### Tuning the lattice parameter b of TaGaNi3Cu3 (Pmmm) by varying the pressure

For TaGaNi3Cu3 (Pmmm), find the pressure that gives a lattice parameter b of 3.80 Å, within 0.01 Å. Method PBEsol, program Quantum ESPRESSO 7.5. Only 0, 4, 8 and 12 GPa are available as settings.

Beginning at 0 GPa: 3.85 Å.

Value too high. Because pressure usually shortens the lattice parameters, the search moves to 8 GPa. Result: 3.80 Å.

This lies within tolerance. No further runs are needed.